### Exercise: the strain normal to the plane of NbWSeS3 (P3m1) as a function of the biaxial strain in the (0001) plane

The task in this exercise is to find the biaxial strain in the (0001) plane that brings the strain normal to the plane of NbWSeS3 (P3m1) to −0.28 %, to within 0.06 %, using PBE+D3(BJ) as implemented in GPAW 26.7.0. Calculations are available only at the following settings: -2, -1, +1 and +2 %.

A first calculation at +2 % returns −0.57 %.

So far the result is too low. We know that a crystal that is stretched in a plane usually gets thinner across it. Following that, the next run uses +1 % and yields −0.29 %. Since this result is within the tolerance of the target, no further run is needed.